A crystal with the wanted effective electron mass among crystals that contain germanium

Goal: find which of 12 crystals that contain germanium has an effective electron mass of 0.983 mₑ, within 0.030 mₑ. Candidates are calculated one at a time with LDA in GPAW 26.7.0. The crystal structures were relaxed beforehand with rev-vdW-DF2.

Known minimum direct gap of the candidates, from earlier calculations:

```
candidate      structure  minimum direct gap (eV)
ScGe2SbS5           P3m1                     0.81
Y2Ge2Te5           P-3m1                     0.88
Ge3PbSe3S             Pm                     0.75
ZnGeO2              P4mm                     2.01
ZnGeO2            Cmc2_1                     2.00
Ge4TeSeS2             Cm                     0.84
Ge2Sn2Te2SeS          Pm                     0.37
Ge8Te3Se4S            Pm                     0.48
ZnGeSeS            P-6m2                     0.45
GeF2          P2_12_12_1                     4.24
Ga2Ge2O5           P-3m1                     0.90
Ge3SnO4               Pm                     1.56
```

Among crystals that contain germanium, a larger minimum direct gap has mostly gone with a larger effective electron mass in earlier results, and the choice follows this.

Starting with GeF2, we obtain an effective electron mass of 1.201 mₑ. Above target. The next candidate, ZnGeO2 (P4mm), has a smaller minimum direct gap of 2.01 eV and gives 0.986 mₑ. This is the crystal that was looked for, and the search ends.